The question is which of 10 crystals that contain potassium has a maximum zone-centre phonon frequency without LO shift of 789.79 cm⁻¹, within 20.00 cm⁻¹. The maximum zone-centre phonon frequency without LO shift is calculated for one candidate at a time with PW91 in SIESTA. The mean atomic mass is already known for every candidate and is listed below.

| candidate | mean atomic mass (u) |
|---|---|
| KBaI3 (P4/mbm) | 111.43 |
| KCaI3 (P4/mbm) | 91.98 |
| KMgAs (P4/nmm) | 46.11 |
| K10BrN3 (P-6m2) | 36.64 |
| K2NiO2 (I4/mmm) | 33.78 |
| K10IN3 (P-6m2) | 39.99 |
| KLiTe2 (P6_3/mmc) | 75.31 |
| KAgCl2 (P-3m1) | 54.47 |
| KHfPBr2 (P-6m2) | 81.67 |
| KNbO3 (R3m) | 36.00 |

For crystals that contain potassium, earlier results show that the maximum zone-centre phonon frequency without LO shift is mostly lower where the mean atomic mass is higher, so the search follows that trend.

Starting with KLiTe2, the calculation gives 184.95 cm⁻¹. That is too low, so the next candidate should have a mean atomic mass that is lower: K2NiO2, with 33.78 u. It gives 795.67 cm⁻¹. This crystal fits the requirement, so no further candidates need to be checked.